### A target mean nearest-neighbour distance among crystals that contain indium

The question is which of 10 crystals that contain indium reaches a mean nearest-neighbour distance of 2.02 Å, to within 0.04 Å. Each candidate is calculated separately with RPBE, using SIESTA.

The following table shows each candidate with its known mean atomic mass.

| candidate | mean atomic mass (u) |
|---|---|
| Ba3InCdSb4 (Cm) | 125.1 |
| Ga3InN4 (Pm) | 47.5 |
| InAs (Pa-3) | 94.9 |
| AlGa6InP8 (Pm) | 50.5 |
| GaInSe2 (P4/mmm) | 85.6 |
| AlGaInP3 (P3m1) | 50.7 |
| ScAl2InO6 (R3) | 31.0 |
| GaIn2Sb2As (Imm2) | 103.0 |
| Ga3InP4 (R3m) | 56.0 |
| AlIn2N3 (Cmc2_1) | 49.8 |

To decide which candidate to try, we use what is known about crystals that contain indium. Earlier results show that those with a higher mean atomic mass mostly have a larger mean nearest-neighbour distance.

The first candidate is GaInSe2. Its mean nearest-neighbour distance comes out as 2.93 Å. The value exceeds the target, so a crystal with a lower mean atomic mass comes next. For ScAl2InO6, with 31.0 u, the result is 1.95 Å. The result is below the target. The next choice is a crystal with a higher mean atomic mass: Ga3InN4, at 47.5 u. It gives 2.01 Å. This result is within the tolerance, so this is the crystal being sought.